### Search among crystals that contain selenium for a target maximum atomic spin moment

Which of 16 crystals that contain selenium has a maximum atomic spin moment of 1.780 μB, within 0.100 μB? The maximum atomic spin moment is calculated with PBEsol in Quantum ESPRESSO, one candidate at a time.

The table below lists the density of states near the Fermi level for each candidate, taken from earlier calculations.

```
candidate   structure  DOS within 0.2 eV of the Fermi level (states/eV per atom)
Li2VSe2          Fmm2                                                        0.5
ScCr2CuSe6         R3                                                        0.4
KMnSe2            R3m                                                        0.5
TiCoCu2Se4      I-42m                                                        0.5
Sr2FeMoSe6      Fm-3m                                                        0.9
TaVSe5           I4mm                                                        0.7
MnHgSe2          P3m1                                                        0.1
Cr3Se4           C2/m                                                        0.4
V2TeSe           C2/m                                                        1.1
KVSe2             R3m                                                        1.1
Sr2NiMoSe6      Fm-3m                                                        0.8
HfCoCu2Se4      I-42m                                                        0.4
Cr2AlCuSe6         R3                                                        0.6
Mn2CuSe2S        P3m1                                                        0.4
MnHgSeS           R3m                                                        0.4
VSe          wurtzite                                                        0.7
```

For crystals that contain selenium, previous results indicate that the maximum atomic spin moment is mostly smaller where the density of states near the Fermi level is higher. Candidates are chosen accordingly.

Starting with Sr2FeMoSe6, the result is 2.936 μB.

The result exceeds the target, so the search turns to a higher density of states near the Fermi level. With V2TeSe, whose density of states near the Fermi level is 1.1 states/eV per atom, the value is 1.863 μB.

With the target at 1.780 μB, this result is close enough, and the search concludes with this crystal.